Among 13 crystals that contain barium, I'm looking for one whose volume per atom comes to 33.08 Å³, within 0.80 Å³. Method: LDA in VASP 6.6.1, one candidate per run.

The candidates, with their mean atomic mass, which is known already:

```
candidate                  mean atomic mass (u)
BaSi2 (CdI2 type)                         64.50
BaHg (CsCl type)                         168.96
Ba2IrO6F (Fm-3m)                          58.19
BaHCl (P4/nmm)                            57.93
BaScO3 (cubic perovskite)                 46.06
BaH2 (P6_3/mmc)                           46.45
BaMgPF (P4/nmm)                           52.90
BaO2 (I4/mmm)                             56.44
BaTiO3 (R3m)                              46.64
BaGa2H2 (P-3m1)                           55.76
BaBiO3 (cubic perovskite)                 78.86
Ba3Lu (Cu3Au type)                       146.74
BaAu2 (P6/mmm)                           177.09
```

Earlier results for crystals that contain barium show that those with a higher mean atomic mass mostly have a larger volume per atom as well. That guides which candidate to try.

Starting with BaSi2, the calculated volume per atom is 24.08 Å³.

Too low. Going to a higher mean atomic mass, I picked BaBiO3 (78.86 u), which gives 16.17 Å³.

Against the rule of thumb, BaBiO3 moved away from the target. Mean atomic mass is a guide, not the whole story. Since the result is too low, the next candidate has a higher mean atomic mass. It is BaHg, whose mean atomic mass is 168.96 u. The calculation gives 33.38 Å³.

That is the one. Finished after three runs.